## Selection from crystals of space group Cmmm by maximum instantaneous d-shell moment

A crystal with a maximum instantaneous d-shell moment of 1.874 μB, within 0.060 μB, was sought among 14 crystals of space group Cmmm. The maximum instantaneous d-shell moment was calculated for one candidate after another with PBEsol+DMFT in w2dynamics. The calculations were done on structures that had previously been relaxed with r2SCAN. DMFT describes the paramagnet at 600 K.

The table below gives the maximum lasting d-shell moment for each candidate, as obtained in earlier calculations.

```
candidate    max. lasting moment of a d shell (μB)
Nb3Au                                          0.1
ZnFe5                                          2.1
Mo2SiGe                                        0.2
HfMo2N                                         0.1
NbRuO4                                         0.9
Hf3TiO8                                        0.0
MnCd2Re5Ge4                                    3.1
Al3RhRu2                                       0.1
SrNi2O3                                        1.8
Nb3Pd                                          0.1
TaWMo4                                         0.1
Ba3Ni                                          0.0
In3Ni2Au                                       0.1
Ta2NiO6                                        1.9
```

The candidates were chosen with the help of earlier results for crystals of space group Cmmm, in which a larger maximum lasting d-shell moment mostly goes together with a larger maximum instantaneous d-shell moment.

The search was started with MnCd2Re5Ge4, which gave 3.344 μB. To bring the result down, NbRuO4 was taken next, as its maximum lasting d-shell moment of 0.9 μB is smaller. It gave 1.392 μB. Too low, so the search moved to a larger maximum lasting d-shell moment, choosing Ta2NiO6 at 1.9 μB. It gave 1.899 μB. The target of 1.874 μB is met within the tolerance, so this crystal is the one that was sought.